# Finding the thickness of a film with (110) faces at which ZrN (rock salt) attains a chosen work function

At what thickness of a film with (110) faces does ZrN (rock salt) reach a work function of 2.940 eV, within 0.020 eV? I addressed this with a series of PBEsol calculations in VASP. Calculations can be carried out only at the following settings: 4.8, 6.4, 8.1 and 9.7 Å.

The first run, at 9.7 Å, gave 2.773 eV.

My first run, at an end of the range of settings, fell short of the target. With every remaining setting on one side of it, I continued with 8.1 Å and obtained 2.936 eV. This is close enough to 2.940 eV to fall within the tolerance, so no further runs were needed.